Here the goal is a film height of 3.740 Å for Mo2Te3S (single layer), within 0.007 Å, and the setting to vary is biaxial strain in its plane. All runs use SevenNet-0 in SevenNet. The available runs are at 0, +1.2, +2.4 and +4.8 %, and computing at any other setting was not possible.

The first run, at 0 %, gives 3.754 Å.

With the first run at the end of the range already too high, the search could only move one way. Running +2.4 % gave 3.677 Å.

The target lies between the results at 0 % and +2.4 %, so the next run is at +1.2 %, in between. It gives 3.717 Å.

No setting hits the target. The target of 3.740 Å lies between the results for 0 % and +1.2 %, two neighbouring settings, but neither is within tolerance. The closest is 0 % at 3.754 Å, and a straight line between the two results reaches the target at about +0.5 %.